Selection among crystals of space group Cmmm by Fermi velocity

Calculations with PW91 in FLEUR are used to find, among 10 crystals of space group Cmmm, one with a Fermi velocity of 3.2 ×10⁵ m/s within 0.2 ×10⁵ m/s. Each calculation treats a single candidate. Before these calculations, the structures were relaxed with PBEsol. The mean atomic mass of each candidate is already known and is listed in the following table.

| candidate | mean atomic mass (u) |
|---|---|
| TiTaGe2 | 94 |
| ZrSi | 60 |
| MnAg3 | 95 |
| NbRu | 97 |
| Co2NiPt | 93 |
| InCo2Ni | 73 |
| NbW | 138 |
| WMo | 140 |
| Co2NiRu | 69 |
| Co2NiPd | 71 |

In earlier results for crystals of space group Cmmm, the mean atomic mass and the Fermi velocity mostly rise together, a higher mean atomic mass corresponding to a higher Fermi velocity. This trend directs the search.

For NbRu, the first candidate, the calculation gives 4.5 ×10⁵ m/s.

Being above the target, the result points to a crystal with a lower mean atomic mass. For InCo2Ni, with 73 u, the calculation gives 1.9 ×10⁵ m/s.

Joining the two most recent results by a straight line indicates a mean atomic mass of about 85 u. Among those left, Co2NiPt (93 u) lies nearest and gives 3.3 ×10⁵ m/s.

With 3.3 ×10⁵ m/s, Co2NiPt satisfies the target, and the search is complete after three runs.